Problem: find the pressure for which the calculated lattice parameter c of Ti3SiC2 (P6_3/mmc) lies within 0.0080 Å of 17.6021 Å. Method: HSE06, in the unnamed code. Only the following settings are available for runs: 0, 1.5, 3 and 6 GPa.

The first run, at 0 GPa, gives 17.6215 Å.

At this stage the value is too high. Physics helps with the next step: pressure usually shortens the lattice parameters. We therefore choose 1.5 GPa, which gives 17.5792 Å.

Between 0 GPa and 1.5 GPa, which are adjacent settings, the result crosses the target of 17.6021 Å. Neither of them is within the tolerance, however. Of the two, 0 GPa comes closest with 17.6215 Å. Drawing a straight line between the two results, we would expect the target at about 0.7 GPa.